The aim is to find the biaxial strain in the (100) plane at which In8Sb3As2P3 (Pm) has a mean nearest-neighbour distance of 2.669 Å, within 0.002 Å. Method: SevenNet-0 in SevenNet 0.13.0. The search is limited to -3, -1.5, 0, +1.5 and +3 %, as runs at other settings are not possible.

Starting at 0 % gives 2.651 Å.
The current value is too low. It is known that stretching a crystal usually moves its atoms apart. This points to +1.5 %, and the run there gives 2.661 Å.
By a straight line through the last two points, the target lies at about +2.7 %. +3 % is the nearest setting and gives 2.669 Å.
The result lies within the tolerance, so no further run is needed.

Below are the runs in sequence, as described above.

```
strain (%)  mean nearest-neighbour distance (Å)
0                                         2.651
1.5                                       2.661
3                                         2.669
```